I searched for the biaxial strain in the (001) plane that gives ZnGa2CdCu2S6 (P1) a strain normal to the plane of -1.648 %, accepting a deviation of 0.200 %. All runs used PET-OMAD-S with UPET 0.3.1. It should be said that the calculations are restricted to -2.4, -1.2, +1.2 and +2.4 %.

At -2.4 %, the calculation gives 1.776 %. Because a crystal that is stretched in a plane usually gets thinner across it, and the current value is too high, the appropriate next step is -1.2 %. The run there gives 0.863 %. Linearly, the target would be reached at about +2.1 %. The nearest setting available is +2.4 %, and it yields -1.587 %. The result is within the tolerance, which ends the search after three runs.